## Screening films that contain lithium by surface energy

Target: a surface energy of 1.997 J/m², within 0.080 J/m². The candidates are 14 films that contain lithium. Their surface energy is calculated one by one with PET-OMat-S+D3(BJ) in UPET 0.3.1.

For each candidate, the mean nearest-neighbour distance is known from previous calculations. The table collects these values.

```
candidate       crystal structure    film  mean nearest-neighbour distance (Å)
LiMgP(10-10)                P-62m  11.3 Å                               2.4906
LiAg3Cl4(100)                C2/m   6.4 Å                               2.4990
LiMgN(101)               P4_2/mmc  11.5 Å                               2.0775
Li2ScBiS4(010)               C2/m   5.7 Å                               2.4788
LiSiNO(100)                Pca2_1   7.8 Å                               1.6882
LiAuTe4(010)                 P2/c   8.8 Å                               2.6851
LiInTe2(11-20)               P3m1   4.6 Å                               2.7108
LiTaO3(010)                  Cmcm   3.8 Å                               1.9144
LiPN2(110)                  I-42d   6.4 Å                               1.6922
LiGdSe2(11-20)               R-3m   6.1 Å                               2.6985
BaLiBi(10-10)               P-62m   7.3 Å                               3.1786
LiScS2(11-20)                R-3m   7.4 Å                               2.4399
LiNbO3(11-20)                 R3c  10.3 Å                               1.8933
Li2TiO3(010)                 C2/c   8.6 Å                               1.9058
```

Earlier results cover films that contain lithium. In them, a lower surface energy usually accompanies a larger mean nearest-neighbour distance. That trend guides which candidate comes next. A first calculation for LiAuTe4(010) gives 0.476 J/m². Too low. The next pick is LiNbO3(11-20), whose mean nearest-neighbour distance is smaller, at 1.8933 Å. The result is 1.299 J/m². The result is too low. Next comes LiSiNO(100), with a smaller mean nearest-neighbour distance of 1.6882 Å. Its value is 1.954 J/m². That is the crystal looked for. No further candidates are needed.